The aim is to find the thickness of a hydrogen-capped film with (110) faces at which Ge (diamond) has an electron affinity of 3.40 eV, to within 0.03 eV. Each run uses AM05 in SIESTA. All structures had been relaxed with PBE before these calculations. Runs can be performed at 4.1, 6.1, 8.1 and 10.2 Å and at no other settings.

The search begins at 10.2 Å, which gives 3.53 eV. A value too high at the extreme setting leaves settings on one side only. Of these, 8.1 Å comes next. Its result is 3.38 eV. The target was 3.40 eV. This result is within the tolerance, so no further run is needed.